## Finding the share of Ni replaced by Ir that gives Ni2SiGe (Pmm2) its target mean nearest-neighbour distance

Task for Ni2SiGe (Pmm2): tune the share of Ni replaced by Ir until the mean nearest-neighbour distance hits 2.489 Å, within 0.006 Å. All runs use PBE in the unnamed code. We can run the calculations only at 0, 25, 50, 75 and 100 %.

Starting point 100 %. Result: 2.506 Å. At the extreme setting tried first, the value is too high, so only one direction is open. The next run takes 75 % and returns 2.492 Å. That is within the tolerance. The search takes two runs in total.